A search among crystals of space group I2_12_12_1 that contain sulfur for a given density

This page tracks a search through 15 crystals of space group I2_12_12_1 that contain sulfur for a density of 5.473 g/cm³ within 0.060 g/cm³, with each candidate calculated separately in VASP at the r2SCAN level. For guidance, the table below gives the known mean atomic mass of each candidate.

```
candidate  mean atomic mass (u)
PtSeS                     102.0
Cd2SeS                     84.0
ScAgTeS                    78.1
InAgTeS                    95.6
InAgSeS                    83.4
AlAgTeS                    73.6
CuBSeS                     46.3
TiSeS                      53.0
HfSnS4                     70.9
InCuSeS                    72.3
AlAgSeS                    61.5
SnSeS                      76.6
GaAgTeS                    84.3
GeSeS                      61.2
GaAgSeS                    72.2
```

Earlier results for crystals of space group I2_12_12_1 that contain sulfur show that those with a higher mean atomic mass mostly have a higher density, and this guides which candidate to try next.

1. Starting with SnSeS, the density is 4.137 g/cm³.
2. Below target. A candidate with a higher mean atomic mass is taken: PtSeS, mean atomic mass = 102.0 u, giving 8.018 g/cm³.
3. Drawing a straight line through the two latest results suggests a mean atomic mass of roughly 85.3 u. The closest remaining crystal is GaAgTeS, at 84.3 u, which yields 5.450 g/cm³.

This crystal meets the tolerance, and the search closes after three runs.